We are looking for a band gap of 0.8 eV, within 0.1 eV, among 8 crystals that contain indium. The band gap is calculated for one crystal at a time, with PW91 in SIESTA 5.4.2. A relaxation with r2SCAN provided the crystal structures for these calculations. To guide the choice, we use the mean atomic mass, which is known for all candidates:

\begin{tabular}{lrr}
\hline
candidate & structure & mean atomic mass (u) \\
\hline
YScInN3 & I4mm & 48.5 \\
In2O3 & R-3c & 55.5 \\
ScInBiN3 & I4mm & 68.5 \\
InAlN2 & I-42d & 42.5 \\
InHO2 & Pmn2\_1 & 37.0 \\
AlGa3In2N6 & P31m & 45.8 \\
In7Pt3 & Im-3m & 138.9 \\
MgIn2N2F2 & F-43m & 45.7 \\
\hline
\end{tabular}

Among crystals that contain indium, a higher mean atomic mass has mostly gone with a smaller band gap in earlier results, which tells us where to look.

As a first try we take InAlN2 (I-42d). The calculated band gap is 1.6 eV. Too high a result points to a higher mean atomic mass, and ScInBiN3, at 68.5 u, is calculated next, yielding 0.0 eV. A straight line through the last two results puts the target at a mean atomic mass of about 55.5 u. Of the remaining candidates, In2O3 comes nearest (55.5 u), and it gives 1.1 eV. The search ends without finding a suitable crystal. By our rule and the values computed so far, the mean atomic mass should lie between 55.5 u and 68.5 u, yet none of the remaining candidates falls there. The closest result was for In2O3, which gave 1.1 eV.